Looking through crystals of space group P6/mmm for a set maximum zone-centre phonon frequency without LO shift

Which of 10 crystals of space group P6/mmm has a maximum zone-centre phonon frequency without LO shift of 185 cm⁻¹, within 20 cm⁻¹? The maximum zone-centre phonon frequency without LO shift is calculated with PBEsol in VASP, one candidate at a time.

Each candidate comes with a known mean atomic mass:

```
candidate  mean atomic mass (u)
KAs4BrO6                  42.89
Lu2O3                     79.59
YMg2                      45.84
YZn5                      69.30
Li2Pd                     40.10
ZrAl2                     48.40
LaGe2                     94.72
NbC2                      38.98
LaHg2                    180.03
CaZn5                     61.16
```

For crystals of space group P6/mmm, the mean atomic mass and the maximum zone-centre phonon frequency without LO shift tend to move in opposite directions. Earlier results show that a higher mean atomic mass mostly means a lower maximum zone-centre phonon frequency without LO shift. The search follows that hint.

1. The first calculation is for YZn5. It yields 251 cm⁻¹.
2. That is too high, so the next candidate should have a higher mean atomic mass. The choice is Lu2O3, whose mean atomic mass is 79.59 u. It gives 691 cm⁻¹.
3. The result for Lu2O3 moved away from the target, against the rule of thumb. So the mean atomic mass is not all that counts. The search goes on. Since the value is too high, the next choice is LaHg2, with a higher mean atomic mass of 180.03 u. The calculation returns 121 cm⁻¹.
4. That is too low, so the next candidate should have a lower mean atomic mass. The choice is LaGe2, whose mean atomic mass is 94.72 u. It gives 198 cm⁻¹.

This crystal matches 185 cm⁻¹ closely enough. The search is over.